## Determination of the biaxial strain in the (0001) plane at which IrMo (R-3m) attains a specified volume per atom

At what biaxial strain in the (0001) plane does the volume per atom of IrMo (R-3m) reach 14.776 Å³, within 0.060 Å³? Calculations with PBEsol in the unnamed plane-wave code are used to answer this. The settings open to calculation are restricted to 0, +1.5, +3 and +4.5 %.

A first run at 0 % gives 14.594 Å³. Given that stretching a crystal usually gives it more volume, a value that is too low points towards +3 %. The run at that setting gives 15.231 Å³. The straight line through the two most recent results meets the target at about +0.9 %. The nearest possible setting is +1.5 %, and it gives 14.908 Å³. The search ends without a setting within the tolerance. Neighbouring settings 0 % and +1.5 % give results on either side of 14.776 Å³. Of these, +1.5 % is closer, with 14.908 Å³. Interpolating linearly places the target at about +0.9 %.